This search looks among 12 crystals that contain iron for a net spin moment per atom of 1.452 μB, within 0.060 μB, calculating one candidate at a time with LDA in SIESTA 5.4.2. PBEsol was used beforehand to relax the crystal structures.

From earlier calculations, the density of states near the Fermi level is known for every candidate:

| candidate | DOS within 0.2 eV of the Fermi level (states/eV per atom) |
|---|---|
| FeCo2Ni (P3m1) | 1.01 |
| TaFePb2O6 (P4/mmm) | 0.31 |
| Fe3Si (Fm-3m) | 0.85 |
| FeCO3 (R-3c) | 1.02 |
| Fe3Pd (Cmmm) | 1.07 |
| Mg2MnFeO6 (P4/mmm) | 0.39 |
| GaFe3 (Fm-3m) | 0.84 |
| Mn2FeNi4Pt (Pmm2) | 1.27 |
| Fe2Ni3 (C2/m) | 0.95 |
| Fe2MoB4 (Immm) | 0.56 |
| FeCoB2 (P2_1/m) | 0.70 |
| MnFeNiPd (P4mm) | 0.82 |

The choice is guided by earlier results for crystals that contain iron: those with a higher density of states near the Fermi level mostly have a larger net spin moment per atom.

1. First, Fe3Si is calculated, giving 1.204 μB.
2. Too low. Next comes FeCo2Ni, whose density of states near the Fermi level is higher at 1.01 states/eV per atom, and it gives 1.502 μB.

This is within the tolerance of the target, so this crystal is the one sought.